Using UPET with PET-MAD-S 1.6+D3(BJ), a series of runs for LiCuBr2 (P-4m2) was made to locate the biaxial strain in the (001) plane that gives a strain normal to the plane of 1.358 % to within 0.300 %. Runs are restricted to -1.5, -0.75, +0.75 and +1.5 %.

The first run, at +1.5 %, gives -2.790 %.

It is known that a crystal that is stretched in a plane usually gets thinner across it. With the current value too low, +0.75 % is chosen next and yields -1.476 %.

The linear estimate based on the last two runs is about -0.87 %. Running at the nearest available setting, -0.75 %, yields 1.504 %.

This lies within the tolerance, so the search ends here.